Search over biaxial strain in the (11-20) plane for a target strain normal to the plane of TaNb4N5 (P-6m2)

The strain normal to the plane of TaNb4N5 (P-6m2) was to be brought to −1.805 %, within 0.200 %, by choice of the biaxial strain in the (11-20) plane. The runs used MACE-MPA-0 in MACE. Runs were possible only at the following settings: -2.4, -1.2, +1.2 and +2.4 %.

The run at −1.2 % came first and gave 1.004 %. The next setting, +2.4 %, was chosen on the side indicated by the fact that a crystal that is stretched in a plane usually gets thinner across it, as the value so far was too high. It gave −1.712 %. That met the target of −1.805 % within the tolerance, so the search stopped.